The task here is to find the share of Si replaced by Ge at which the lattice parameter a of Ni2PdPtSi4 (Pm) comes to 5.6249 Å, within 0.0070 Å. We answer it by calculation with PET-OMat-S in UPET. Calculations are available only at the following settings: 0, 25, 50, 75 and 100 %.

A first calculation at 50 % yields 5.5163 Å. Since the value is too low and a single run gives no direction, a further run follows at 100 %. It gives 5.6231 Å. This lies within the tolerance of the target, so the search ends after two runs.